Which of 12 crystals that contain aluminium has a minimum direct gap of 1.42 eV, within 0.10 eV? We calculate the minimum direct gap for one candidate at a time. Each run uses HSE06@PBE in GPAW 26.7.0. These calculations start from structures relaxed with PBE.

The mean atomic mass is already known for each candidate. The table lists it.

```
candidate,mean atomic mass (u)
Al3Sb2As (P-4m2),66.6
Al7InN8 (P3m1),26.0
Al5GaN6 (R3),24.1
Al4SiGeS10 (Pmn2_1),33.1
Al2GaInP4 (P-42m),45.3
Al6As5P (Cm),47.3
Al2Ga2AsP3 (Amm2),45.2
Al7BN8 (P3m1),19.5
LuAl2BiO6 (P4/mmm),53.4
AlGa2InO6 (R3),37.7
La2LuAlO6 (Cm),57.6
Al3In2As5 (C2),68.5
```

The choice is guided by earlier results for crystals that contain aluminium. In those, the mean atomic mass and the minimum direct gap mostly move in opposite directions. A higher mean atomic mass therefore points to a smaller minimum direct gap.

We begin with Al2Ga2AsP3, which gives 2.17 eV. This is too high. So we pick a crystal with a higher mean atomic mass: LuAl2BiO6, with 53.4 u. It gives 4.50 eV. Here the rule of thumb does not hold. The result for LuAl2BiO6 went the wrong way. The mean atomic mass is not the only thing that counts. We try further candidates. We are above the target. Next is Al3In2As5, with a higher mean atomic mass of 68.5 u. Its result is 1.48 eV. The result is close enough to the target. This crystal is the answer.